Finding the strain along [11-20] under uniaxial stress that gives Ge (P6_3/mmc) a target volume per atom

At which strain along [11-20] under uniaxial stress does the volume per atom of Ge (P6_3/mmc) reach 22.41 Å³, within 0.02 Å³? I answer this with Tersoff calculations in LAMMPS. Runs were possible only at -2.25, -1.5, -0.75 and 0 %, so the answer is limited to these settings.

The run at 0 % comes first and gives 22.63 Å³. The last result was too high. Since stretching a crystal usually gives it more volume, the target lies toward -0.75 %, and that run gave 22.52 Å³. A straight line through the last two runs reaches the target at about -1.50 %. The nearest available setting is -1.5 %, which gives 22.42 Å³. With this, the search is done. The result is within the tolerance, and it took three runs.